This search looked for the biaxial strain in the (0001) plane that gave AgAu2Sn (P-6m2) a density of 11.923 g/cm³, within 0.020 g/cm³. The density was calculated with PET-OMAD-S, using UPET 0.3.1. We were able to run the calculations at -2, -1, 0, +1 and +2 % and at no other settings.

A first run was made at 0 %. It gave 12.187 g/cm³.
At this point the value was too high. From physics, stretching a crystal usually lowers its density. Following this, +1 % was run next and gave 12.056 g/cm³.
A straight line through the last two runs reached the target at about +2.0 %. The nearest available setting was +2 %, which gave 11.912 g/cm³.
This met the target of 11.923 g/cm³ within the tolerance, so the search was complete.